We determine the number of layers for which the band gap of MoTe2 (P6_3/mmc) comes to 0.807 eV, within 0.010 eV, by a sequence of calculations with PBE in FLEUR. The geometries on which these values rest were obtained by relaxation with rVV10. At settings other than 1, 2, 3 and 4 layers, no runs could be done.

The first run, at 2 layers, gives 0.963 eV. As the value is too high and its dependence on the setting is not yet known, a second calculation is performed at 1 layer. It yields 1.030 eV. The step was in the wrong direction. Going to the opposite side, at 3 layers, gives 0.851 eV. The last step went in the right direction but not far enough. The next run is at 4 layers, further along, and gives 0.805 eV. This result is close enough to the target of 0.807 eV, so the search stops here, after four runs in total.